Screening crystals that contain niobium by formation energy

Among 11 crystals that contain niobium, we look for a crystal whose formation energy equals -0.5742 eV/atom within 0.0500 eV/atom. Each candidate is calculated in turn with r2SCAN in VASP. Earlier calculations report the mean nearest-neighbour distance of all candidates, and the table below summarises these values.

| candidate | structure | mean nearest-neighbour distance (Å) |
|---|---|---|
| NbAlO4 | P2/c | 1.89 |
| ZrNb5N6 | Cmmm | 2.19 |
| NbTeS | R3m | 2.59 |
| Ta2Nb4Se15 | Cm | 2.52 |
| ZrNbPt2 | Amm2 | 2.74 |
| Ta3NbP4 | P3m1 | 2.41 |
| Ta2NbC3 | Cmcm | 2.23 |
| Hf2Ti2NbC3N2 | Imm2 | 2.20 |
| NbCo | CsCl type | 2.67 |
| NbIr | Pmma | 2.76 |
| NbGe2 | P6_222 | 2.67 |

Among crystals that contain niobium, a larger mean nearest-neighbour distance mostly goes with a higher formation energy in earlier results. We use this trend to choose the next candidate.

For NbAlO4, the first candidate, we obtain a formation energy of -3.1392 eV/atom. Since the result is too low, the next candidate has a larger mean nearest-neighbour distance. For ZrNbPt2 (2.74 Å), we obtain -0.8392 eV/atom. This is too low, so we turn to a crystal with a larger mean nearest-neighbour distance: NbIr, with 2.76 Å, gives -0.5764 eV/atom. This crystal therefore matches the target of -0.5742 eV/atom, and the search stops after three runs.